The task is to find the thickness of a film with (11-20) faces at which GaAlAs2 (R3m) has a minimum direct gap of 1.905 eV, within 0.040 eV. The calculations are carried out with HSE06@PBE in GPAW. Structural relaxation was done beforehand, with PBEsol. The set of available settings is limited to 4, 8, 12 and 16 Å.

The first run, at 4 Å, gives 2.557 eV. At the extreme setting the value is too high. With no setting further out to try, the search has to continue on the opposite side, and 8 Å is the next candidate. Its result is 2.131 eV. Not far enough yet, so the next run goes further, to 16 Å. The result is 1.836 eV. Since the target falls between the values obtained at 8 Å and 16 Å, we try 12 Å, which lies between them, and obtain 1.927 eV. This result is close enough to the target, so no further runs are needed.